We determine the biaxial strain in the (0001) plane at which the density of Ga2AsP (P3m1) reaches 4.74 g/cm³ to within 0.02 g/cm³, using PET-MAD-S 1.6 calculations in UPET. The settings considered here are limited to 0, +1.5, +3 and +4.5 %.

The search begins at +1.5 %, where the value is 4.63 g/cm³. The present value is too low. Because stretching a crystal usually lowers its density, the appropriate next setting is 0 %, and this yields 4.74 g/cm³. The target is reproduced within the tolerance, and the search terminates at this point.